### Tuning AlGaB2N4 (R3m) to a wanted mean nearest-neighbour distance by varying the pressure

The question is at which pressure the mean nearest-neighbour distance of AlGaB2N4 (R3m) reaches 1.6536 Å, within 0.0008 Å. I answered it with PET-OMAD-S calculations in UPET. Only the following settings are available for the runs: 0, 3, 6 and 9 GPa.

At 0 GPa the result is 1.6646 Å.

The value so far is too high. Since pressure usually brings the atoms closer together, the next setting to try is 6 GPa, and that gives 1.6540 Å. That is within the tolerance, so the search stops here.